To find which of 15 crystals of space group I-4m2 has a density of 5.38 g/cm³ within 0.08 g/cm³, candidates are calculated singly with r2SCAN+D3(BJ) in VASP.

The mean atomic mass is already known for each candidate:

```
candidate    mean atomic mass (u)
RbHg2AsSe                  128.11
Ge2CO2                      37.85
AlGa2P3                     43.23
Al4GaAs3P2                  46.44
AlGa4SbAs4                  72.73
Al4GaSb2As3                 64.59
Al3Sb2As                    66.56
Al8Sb4AsP3                  54.42
AlGa4As4N                   61.96
AlSb                        74.37
In3Sb2As                   110.48
Al3Ga2As5                   59.50
Al4GaAs3N2                  43.04
AlIn2As2P                   72.91
RbMg2AsSe                   57.59
```

Among crystals of space group I-4m2, a higher mean atomic mass has mostly gone with a higher density in earlier results. The search uses this to pick the next candidate. First, AlIn2As2P is calculated: 4.80 g/cm³. The target lies above this value, so AlSb, at a higher mean atomic mass of 74.37 u, is calculated next: 5.43 g/cm³. The search ends with this crystal, which meets the target of 5.38 g/cm³ after two runs.